Among 13 tellurium-doped crystals, one is sought whose change in volume per atom is 1.100 % within 0.100 %. Calculations with rVV10 in the unnamed plane-wave code are run on one candidate after another. We have the distance to the site's neighbours for all candidates from earlier calculations. They are listed here.

| candidate | crystal structure | defect | mean distance to neighbours (Å) |
|---|---|---|---|
| Bi2Se3 | R-3m | Te-doped, cell of 35 atoms | 3.2289 |
| TlI | Cmcm | Te-doped, cell of 24 atoms | 3.4409 |
| InSbS | C2/m | Te-doped, cell of 36 atoms | 2.9175 |
| InSe | P6_3/mmc | Te-doped, cell of 32 atoms | 2.8538 |
| GeSe | Pnma | Te-doped, cell of 32 atoms | 2.8813 |
| CrCuBr4 | P2/m | Te-doped, cell of 24 atoms | 2.6173 |
| Pb3I5Br | P3m1 | Te-doped, cell of 36 atoms | 3.1580 |
| HfS3 | P2_1/m | Te-doped, cell of 32 atoms | 2.8783 |
| HfS2 | CdI2 type | Te-doped, cell of 27 atoms | 2.6674 |
| Sb8Se3 | R-3m | Te-doped, cell of 33 atoms | 3.0593 |
| GeS2 | P4_2/nmc | Te-doped, cell of 24 atoms | 2.6042 |
| Bi4Se3 | R-3m | Te-doped, cell of 28 atoms | 3.1051 |
| NbMoS4 | Cm | Te-doped, cell of 36 atoms | 2.7743 |

For tellurium-doped crystals, the distance to the site's neighbours and the change in volume per atom have mostly moved in opposite directions in earlier results. So we pick candidates with that in mind.

The first candidate is Te-doped CrCuBr4. Its change in volume per atom comes out at 1.734 %.

That is too high, so next is a crystal with a larger distance to the site's neighbours. This is Te-doped NbMoS4, at 2.7743 Å, and it gives 2.107 %.

Against the rule of thumb, Te-doped NbMoS4 ends up further from the target. The distance to the site's neighbours is not the only thing that matters here. Since the result is too high, we turn to Te-doped InSbS, which has a larger distance to the site's neighbours (2.9175 Å). It gives 1.730 %.

The linear estimate is a distance to the site's neighbours of about 3.1568 Å. Te-doped Pb3I5Br, whose distance to the site's neighbours is 3.1580 Å, comes nearest and gives -0.807 %.

Drawing a straight line through the last two results, the target should lie near a distance to the site's neighbours of 2.9772 Å. The closest remaining candidate is Te-doped Sb8Se3 (3.0593 Å), which gave 1.076 %.

This is the one. No further candidates are needed.